Aim: find the biaxial strain in the (0001) plane at which Bi2SbSe3 (P3m1) has a volume per atom of 28.08 Å³, within 0.04 Å³. Method: PBE+D3(BJ), run in VASP. The available settings are -1, 0, +1 and +2 %, and no others.

Starting at +2 %, the value comes out at 28.81 Å³.

0 % is tried next because the value so far is too high and stretching a crystal usually gives it more volume. The result is 28.33 Å³.

The last two runs, joined by a straight line, point to about −1.0 %. The run is made at −1 %, the nearest setting, and gives 28.10 Å³.

This lies close enough to the target of 28.08 Å³, and the search stops after three runs.